We look for the biaxial strain in the (111) plane at which LiPb2IO6 (Fm-3m) has a band gap of 2.430 eV, within 0.010 eV, using PBE in Quantum ESPRESSO. Keep in mind that runs can be done only at -3, -1.5, 0, +1.5 and +3 %.

We start at 0 % and obtain 2.339 eV. The value is below the target. Since one run gives no direction, we try −3 % next, which gives 2.435 eV. This meets the target of 2.430 eV within the tolerance, so no further runs are needed. In total the search took two runs. An interpolation between the runs puts the exact value of 2.430 eV at about −2.84 %.